We want the pressure at which BaSrZrHfO6 (P2/m) has a band gap of 3.32 eV, within 0.01 eV. To find it, runs are made with RPBE in SIESTA 5.4.2. The choice of settings is limited to 0, 2, 4, 6 and 8 GPa, and no further values can be calculated.

A first calculation at 0 GPa yields 3.29 eV.
With the first run already at an end of the range and its value too low, there was just one direction left to go. Moving that way to 2 GPa gave 3.32 eV.
That is close enough to the target to count, and the search ends here.